At which pressure does the band gap of CO2 (rutile) come to 11.918 eV, within 0.020 eV? We answered this with DD-RSH-CAM calculations in VASP 6.6.1. All structures were first relaxed with HSE06+D3. Only 0, 1, 2, 3 and 4 GPa are available as settings for the runs.

A first calculation at 0 GPa yields 12.396 eV. The first run, at one end of the range of settings, gave a value above the target. All remaining settings lay on one side of it. We therefore ran 2 GPa next, which gave 12.043 eV. The linear estimate is 2.7 GPa. The nearest setting we can use is 3 GPa. It gives 11.966 eV. From a straight line through the last two results, the target lies at about 3.6 GPa. At 4 GPa, the closest setting, the value is 11.905 eV. This is within the tolerance, and the search ends.